We search 10 crystals that contain gallium for a bulk modulus of 77 GPa, within 4 GPa. The calculations use PET-OMAD-S in UPET. One candidate is done at a time. Below is the mean nearest-neighbour distance for each candidate, taken from earlier calculations.

| candidate | structure | mean nearest-neighbour distance (Å) |
|---|---|---|
| Al2Ga2Sb3P | Amm2 | 2.5195 |
| Al7GaAs6P2 | Imm2 | 2.4154 |
| AlGaInAs3 | Cm | 2.4810 |
| Ga3BAs4 | P-43m | 2.2546 |
| GaBN2 | P-4m2 | 1.7027 |
| ScAlGa | Imma | 2.7737 |
| Al2GaIn2As4P | Cm | 2.4606 |
| Al2Ga5Sb3As4 | R3m | 2.5043 |
| Al2GaIn3N6 | P3m1 | 1.9964 |
| Ga2PdSi2 | P-3m1 | 2.4781 |

For crystals that contain gallium, a larger mean nearest-neighbour distance mostly goes with a lower bulk modulus. We use this to pick the next candidate.

For GaBN2, the first candidate, the calculation gives 257 GPa.

The last result is too high. So a crystal with a larger mean nearest-neighbour distance is next: Al2Ga5Sb3As4, with 2.5043 Å. It gives 56 GPa.

From the last two results, a straight line gives a mean nearest-neighbour distance of about 2.4206 Å. The candidate Al7GaAs6P2, at 2.4154 Å, is nearest. It gives 70 GPa.

Too low. Next comes a crystal with a smaller mean nearest-neighbour distance, Ga3BAs4 (2.2546 Å). Result: 75 GPa.

That is close enough to 77 GPa. This crystal is the answer.